Which biaxial strain in the (100) plane gives Ti3NbSi4 (Pmmm) the required strain normal to the plane

We search for the biaxial strain in the (100) plane that brings the strain normal to the plane of Ti3NbSi4 (Pmmm) to −1.30 % within 0.10 %, using PBE in VASP 6.6.1. We can run calculations only at -1.5, -0.75, +0.75 and +1.5 %.

A first calculation at +0.75 % returns −0.67 %. The current result is too high, and a crystal that is stretched in a plane usually gets thinner across it. The search therefore tries +1.5 % next and obtains −1.32 %. This is close enough to −1.30 % to meet the tolerance, so no further runs follow. Interpolating the results gives about +1.477 % for exactly −1.30 %.